We look for a crystal among 11 crystals that contain gallium whose volume per atom is 26.743 Å³, to within 0.200 Å³. Each candidate is calculated in turn, using PET-MAD-S 1.6+D3(BJ) in UPET.

The following table gives the mean atomic mass of all candidates. These values were available before the search.

```
candidate    structure  mean atomic mass (u)
Ga4InAs5           I-4                  76.8
AlGaInSb3         P3m1                  96.1
GaInSeS             Cm                  73.9
YAlGa3In3N8         Pm                  48.8
Ga4Se3S           P3m1                  68.5
Ga2In2Se3S        P3m1                  79.8
GaIn4As5          Imm2                  90.4
Ga3InAs4         P-43m                  78.0
Ga3CuAs2Te2      P-4m2                  84.7
Ga2SbAs          P-4m2                  84.0
Ga5As3P2          Imm2                  63.5
```

Within crystals that contain gallium, the mean atomic masses and volumes per atom from earlier results mostly rise together. A higher mean atomic mass thus points to a larger volume per atom. This guides which candidate is tried next. The search begins with Ga4InAs5, which gives a volume per atom of 23.477 Å³. The result falls short of the target. So we choose Ga2SbAs, whose mean atomic mass is higher at 84.0 u. Its result is 25.348 Å³. From a linear estimate through the last two points, the target lies at a mean atomic mass of about 89.4 u. GaIn4As5, at 90.4 u, comes closest and returns 26.826 Å³. This is the crystal that was looked for. No further candidates need to be checked.